I searched 11 point defects in crystals that contain germanium for one with a maximum gap near the Fermi level of 1.5 eV, allowing 0.1 eV either way. The maximum gap near the Fermi level of each candidate came from a separate r2SCAN calculation in GPAW 26.7.0.

Here is the distance to the site's neighbours of each candidate, taken from earlier calculations:

| candidate | crystal structure | defect | mean distance to neighbours (Å) |
|---|---|---|---|
| Si5Ge3 | P-43m | 10% In | 2.51 |
| Ge4Te3Se | Pm | Sb-doped, cell of 32 atoms | 2.75 |
| Si5Ge2C | I-4 | As-doped, cell of 32 atoms | 2.40 |
| SiGeN2O | P2_1 | 25% As | 2.34 |
| SiGe3O8 | P2/m | 12.5% F | 2.21 |
| Si2GeN4 | Imma | O-doped, cell of 28 atoms | 2.02 |
| SiGe | P-6m2 | 4.17% P | 2.38 |
| Mg2Ge | antifluorite | Sn-doped, cell of 24 atoms | 2.84 |
| Si3Ge3N8 | R3 | Sb-doped, cell of 28 atoms | 2.04 |
| Si3Ge5 | P3m1 | Al-doped, cell of 32 atoms | 2.44 |
| HfGeSn2O8 | Immm | Al-doped, cell of 24 atoms | 1.96 |

The choice is guided by earlier results for point defects in crystals that contain germanium: in those, a larger distance to the site's neighbours mostly came with a smaller maximum gap near the Fermi level. The search begins with Al-doped Si3Ge5. Its maximum gap near the Fermi level is 0.5 eV. Too low, so the next choice is a crystal whose distance to the site's neighbours is smaller. That is Sb-doped Si3Ge3N8, at 2.04 Å, and it comes out at 1.5 eV. That is close enough to 1.5 eV, so the search stops with this crystal.